# Choosing pressure to set the density of Ta3NbRu4 (I4/mmm)

The aim is to find the pressure at which Ta3NbRu4 (I4/mmm) has a density of 13.79 g/cm³, to within 0.04 g/cm³. I use SevenNet-l3i5 in SevenNet 0.13.0. Available settings: 0, 4, 8, 12 and 16 GPa. Calculations at other settings are not possible.

Starting at 0 GPa, I get 13.40 g/cm³. My current result is too low, and pressure raises the density. I therefore chose 4 GPa and obtained 13.62 g/cm³. Drawing a straight line through the last two results puts the target near 7.1 GPa. At 8 GPa, the nearest setting, I obtain 13.82 g/cm³. That is within the tolerance, so the search ends here.